The aim is to find the biaxial strain in the (0001) plane at which the volume per atom of WSeS (P3m1) reaches 19.973 Å³, within 0.040 Å³. This is determined by a series of rev-vdW-DF2 calculations in CP2K. Within this study, a crystal can be evaluated at 0, +0.8, +1.6 and +2.4 % only.

The initial setting is +2.4 %. This gives 20.205 Å³.

The result up to this point is too high. Given that stretching a crystal usually gives it more volume, the setting +0.8 % is examined next. It gives 19.711 Å³.

A linear estimate from the last two runs places the target near +1.65 %. The closest setting available is +1.6 %, which yields 19.958 Å³.

With this result inside the tolerance, the search is complete after three runs.